Searching over the biaxial strain in the (0001) plane for a wanted volume per atom of CoCuAg (P3m1)

Our goal is a volume per atom of 12.94 Å³ for CoCuAg (P3m1), within 0.04 Å³, and the setting we can change is the biaxial strain in the (0001) plane. We find it by running EAM calculations in LAMMPS. Only the following settings are open to us for calculations: -4.5, -3, -1.5 and 0 %. Any answer must come from one of these.

As a starting point we choose 0 %, and the calculation gives 13.69 Å³. The value so far is too high. We know that stretching a crystal usually gives it more volume, so the next setting should lie on the side this points to. We try −3 %, which gives 13.20 Å³. A straight line through the last two runs reaches the target at about −4.6 %. The nearest setting available is −4.5 %, and it gives 12.94 Å³. This run, at −4.5 %, gives 12.94 Å³ and so meets the target. We are done after three runs.